A search for a target volume per atom of Hf2SiGeO8 (I-4) by adjusting the pressure

The question here is which pressure brings the volume per atom of Hf2SiGeO8 (I-4) to 9.662 Å³ within 0.020 Å³. It is answered with PBEsol calculations in VASP. At settings other than 0, 3, 6 and 12 GPa, no runs could be done.

A first run at 0 GPa results in 9.902 Å³.

Up to this point the value was too high. It is known that pressure lowers the volume per atom, so the search moved to 6 GPa and obtained 9.674 Å³. This is within the tolerance, so the search ended after two runs.